Among 15 crystals of two elements, a crystal with a mean nearest-neighbour distance of 2.06 Å is sought, within a tolerance of 0.04 Å. Each candidate is calculated in turn, with MACE-MPA-0 in MACE. For all candidates, the mean atomic mass is available in advance. The values are as follows.

<table>
<tr><th>candidate</th><th>structure</th><th>mean atomic mass (u)</th></tr>
<tr><td>NiGe2</td><td>Cmce</td><td>68</td></tr>
<tr><td>Ta3W</td><td>P4/mmm</td><td>182</td></tr>
<tr><td>RhMo2</td><td>fluorite</td><td>98</td></tr>
<tr><td>InAu2</td><td>I4/mmm</td><td>170</td></tr>
<tr><td>ZrCd</td><td>P4/nmm</td><td>102</td></tr>
<tr><td>TiN</td><td>Pm-3m</td><td>31</td></tr>
<tr><td>TiAl5</td><td>C2/m</td><td>30</td></tr>
<tr><td>P2O5</td><td>Fdd2</td><td>20</td></tr>
<tr><td>Li3In</td><td>Fm-3m</td><td>34</td></tr>
<tr><td>AgBi2</td><td>Cmcm</td><td>175</td></tr>
<tr><td>TaRu</td><td>R-3m</td><td>141</td></tr>
<tr><td>CuIr</td><td>P4/mmm</td><td>128</td></tr>
<tr><td>Si3Ge</td><td>C2</td><td>39</td></tr>
<tr><td>SrBi3</td><td>Cu3Au type</td><td>179</td></tr>
<tr><td>InP</td><td>wurtzite</td><td>73</td></tr>
</table>

The choice is guided by a trend seen in earlier results for crystals of two elements: where the mean atomic mass is higher, the mean nearest-neighbour distance is mostly larger as well.

First, Si3Ge was calculated, giving 2.37 Å. Too high. Following the rule of thumb, P2O5 was chosen next for its lower mean atomic mass of 20 u, and it gave 1.52 Å. A linear estimate from the last two results placed the target at a mean atomic mass of about 32 u. The nearest candidate left was TiN (31 u), which gave 2.06 Å. This identifies the crystal in question, and no further candidates were examined.